The search concerns Si (diamond): which thickness of a hydrogen-capped film with (111) faces gives an ionisation energy of 4.86 eV, within 0.01 eV? It is carried out with LDA in GPAW 26.7.0. Only the settings 6.3, 9.5, 12.6 and 15.8 Å can be used for runs.

The first run is made at 9.5 Å. Result: 4.91 eV.
The value is too high, and the direction to go is not yet clear. A second run at 6.3 Å gives 5.01 eV.
The step went the wrong way, so 12.6 Å, on the other side, is tried next. It gives 4.86 eV.
This is close enough to the target. The search was completed in three runs.